Finding a crystal with a target density of states near the Fermi level among films that contain nickel

This search asks which of 11 films that contain nickel reaches a density of states near the Fermi level of 1.63 states/eV per atom, with a tolerance of 0.04 states/eV per atom. The calculations use vdW-DF-cx in SIESTA and treat the candidates one by one.

We can draw on earlier calculations here, since they give the mean nearest-neighbour distance of every candidate. The table that follows summarizes them.

| candidate | crystal structure | film | mean nearest-neighbour distance (Å) |
|---|---|---|---|
| NiGe(010) | Pnma | 6.9 Å | 2.34 |
| FeNiPt2(110) | – | 8 Å, Ni at the surface | 2.54 |
| NiPt(110) | P4/mmm | 13.3 Å | 2.59 |
| Co3Ni(110) | P4/mmm | 6.9 Å | 2.39 |
| NiSi2(111) | fluorite | 15.6 Å | 2.34 |
| Ni2Pt2Si3Ge(010) | – | 11 Å, Ge at the surface | 2.37 |
| Al4Ni3(001) | C2/m | 4.5 Å | 2.41 |
| HfCoNiSi2(100) | I-4m2 | 5.6 Å | 2.33 |
| NiPtSi2(010) | – | 11 Å, Si at the surface | 2.35 |
| MnNi(110) | CsCl type | 6.2 Å | 2.44 |
| AlNi2Pt2Si3(010) | – | 11 Å, Al at the surface | 2.36 |

We can let earlier results guide the search. Among films that contain nickel, those with a larger mean nearest-neighbour distance have mostly also shown a higher density of states near the Fermi level.

Our first choice is Ni2Pt2Si3Ge(010). Its density of states near the Fermi level turns out to be 0.39 states/eV per atom.

That falls short of the target, so we move to a larger mean nearest-neighbour distance and calculate NiPt(110) (2.59 Å). The result is 1.62 states/eV per atom.

This crystal therefore meets the target of 1.63 states/eV per atom within the tolerance, and the search stops after two runs.